The question is which of 13 crystals that contain aluminium reaches a Debye temperature of 348.2 K, to within 20.0 K. Each candidate is calculated in turn using SevenNet-l3i5+D3(BJ) in SevenNet.

Earlier calculations provide the mean nearest-neighbour distance of each candidate, as listed below.

| candidate | mean nearest-neighbour distance (Å) |
|---|---|
| AlGa2InSb4 (Cm) | 2.66 |
| Zn2AlAgS4 (I-42m) | 2.31 |
| Al4As3P (P3m1) | 2.41 |
| YAlO3 (Imma) | 1.96 |
| AlAsO3 (R3m) | 1.85 |
| ScAlCu2O4 (P2/m) | 1.88 |
| AlInP2 (I-42d) | 2.41 |
| ScTa2AlO8 (P2) | 1.93 |
| LaLuAl2O6 (P4/mmm) | 2.00 |
| Sc8AlGaN10 (R-3m) | 2.19 |
| Al2GaIn3Sb6 (Cm) | 2.70 |
| AlGa2As3N6 (Cm) | 1.88 |
| Sc2AlGaS6 (Cm) | 2.38 |

Earlier results for crystals that contain aluminium show that those with a larger mean nearest-neighbour distance mostly have a lower Debye temperature. This was used to guide the choice of the next candidate. The first candidate is Sc2AlGaS6, and its Debye temperature comes out as 370.7 K. The value lies above the target. The next candidate, AlInP2, has a larger mean nearest-neighbour distance of 2.41 Å and gives 361.4 K. The result matches the target of 348.2 K within the tolerance, so this crystal is the one sought.